## Finding the strain along [010] under uniaxial stress that gives ZnCd5Se5S (Cm) the wanted mean nearest-neighbour distance

The aim is to find the strain along [010] under uniaxial stress at which ZnCd5Se5S (Cm) has a mean nearest-neighbour distance of 2.5865 Å, to within 0.0004 Å. Each run uses PET-OMat-S in UPET. Calculations are available only at -1.2, 0, +1.2 and +2.4 %.

At 0 %, the starting point, the result is 2.5814 Å. It is established that stretching a crystal usually moves its atoms apart. With the value so far too low, the search continues at +1.2 %. The result is 2.5841 Å. The last two runs, joined by a straight line, meet the target near +2.3 %. Of the available settings, +2.4 % is closest. It gives 2.5866 Å. This is within the tolerance, and the search ends.

Below, the same runs appear in tabular form, earliest first.

```
strain (%)  mean nearest-neighbour distance (Å)
0                                        2.5814
1.2                                      2.5841
2.4                                      2.5866
```